**Search over share of I replaced by Te for a chosen gap between filled and empty levels in SbSeI (Pnma)**

This section records a search for the share of I replaced by Te that brings the gap between filled and empty levels of SbSeI (Pnma) to −0.04 eV, with a tolerance of 0.08 eV. All runs use r2SCAN+D3(BJ) in VASP 6.6.1. Calculations are available only at the following settings: 0, 8.33, 12.5 and 25 %.

At 8.33 %, the first run yields 0.26 eV.

That exceeds the target, but one point alone does not indicate which way to go. A second run at 12.5 % gives 0.25 eV.

Continuing in the same direction, the next run is made at 25 %, and gives 0.00 eV.

The result agrees with the target of −0.04 eV within the tolerance, so the search stops here.